This entry records a search among 11 crystals of three elements for one with an effective electron mass of 0.166 mₑ, to within 0.030 mₑ. Candidates are calculated one after another using PBE in VASP. The candidates and their band gap, as obtained in earlier calculations, are as follows.

| candidate | structure | band gap (eV) |
|---|---|---|
| CuCrO2 | R-3m | 1.06 |
| MgZn7O8 | Pm | 0.97 |
| CaZn6O7 | Imm2 | 0.98 |
| Al3InAs4 | P-43m | 1.15 |
| ZnCd5Se6 | R3 | 0.60 |
| Sc2CS | P3m1 | 1.29 |
| Ga4P3F3 | C2 | 0.72 |
| Li4AgI5 | R-3m | 2.63 |
| CsTlCl2 | P-3m1 | 3.54 |
| MgZn3Te4 | P-43m | 1.24 |
| NaAg4Cl5 | C2/m | 1.36 |

Previous results for crystals of three elements point to a common tendency, namely that a larger band gap mostly accompanies a larger effective electron mass. This informs the choice. First, Ga4P3F3 was calculated, giving 0.128 mₑ. Too low. Following the rule of thumb, MgZn7O8 was chosen next for its larger band gap of 0.97 eV, and it gave 0.172 mₑ. This identifies the crystal in question, and no further candidates were examined.